## Control of volume per atom in Cs2PbF6 (Fm-3m) by pressure

Using PET-OMAD-S in UPET, runs at several settings of the pressure are made until the volume per atom of Cs2PbF6 (Fm-3m) lies within 0.10 Å³ of 19.56 Å³. The available settings are limited to 0, 0.5, 1 and 2 GPa.

A first calculation at 0.5 GPa gives 21.15 Å³. Given that pressure lowers the volume per atom and that the present value is too high, the next run uses 2 GPa. Its result is 19.51 Å³. The result lies within the tolerance, so the search stops here. An exact value of 19.56 Å³ corresponds, by interpolation between the runs, to about 1.954 GPa.